## Finding the pressure that gives BaMgSe2 (R-3m) a desired lattice parameter c

Calculations with PBE in VASP are used to determine the pressure at which BaMgSe2 (R-3m) reaches a lattice parameter c of 21.15 Å, allowing a deviation of 0.03 Å. Calculations are available only at 0, 2, 4 and 6 GPa, so the answer can be given only in terms of these settings.

At 6 GPa, the initial run produces 20.55 Å. The value obtained so far is too low, and since pressure usually shortens the lattice parameters, the next run was placed at 2 GPa, which gave 20.91 Å.

From a straight line through the last two results, the target should be reached at about -0.7 GPa, and the run at the nearest available setting, 0 GPa, yields 21.15 Å. This lies within the tolerance of the target, and the search therefore ends here.

All of the calculations mentioned in this section are gathered in the following table, which preserves the order in which they were made.

| pressure (GPa) | c (Å) |
|---|---|
| 6 | 20.55 |
| 2 | 20.91 |
| 0 | 21.15 |